This section seeks the share of Te replaced by Si at which CdTe (zinc blende) attains a lattice parameter a of 6.5233 Å, to within 0.0070 Å, using r2SCAN as implemented in VASP. Calculations are available only at 0, 6.25, 12.5 and 25 %, so the answer can be given only in terms of these settings.

The first setting tried is 25 %, which gives 6.4121 Å.

With the first run at one end of the range producing a value that was too low, only settings lying on one side were left to examine. Of these, 12.5 % came next, and the result was 6.4875 Å.

A linear estimate based on the last two runs puts the target near 6.6 %. Since the closest setting available is 6.25 %, the run is made there, with a result of 6.5186 Å.

This lies within the tolerance of the target, and the search therefore ends here.